# Thickness of a film with (110) faces needed for a chosen band gap in SrS (rock salt)

We look for the thickness of a film with (110) faces at which SrS (rock salt) has a band gap of 1.99 eV. A deviation of up to 0.03 eV is accepted. Each run is a PBEsol calculation with VASP. Runs can be done at 4.2, 8.5, 12.7 and 16.9 Å and nowhere else. Any answer has to come from one of these settings.

Run 1 is at 4.2 Å and gives 2.75 eV. The opening run used one end of the settings. Its value is above what we want. Only the settings on one side can help now. With 8.5 Å, the result is 2.27 eV. Right direction, too short a step. A run at 16.9 Å gives 1.93 eV. The target lies between the results at 8.5 Å and 16.9 Å. So the next run is at 12.7 Å, between them. It gives 2.01 eV. That is within the tolerance of the target. The search ends here.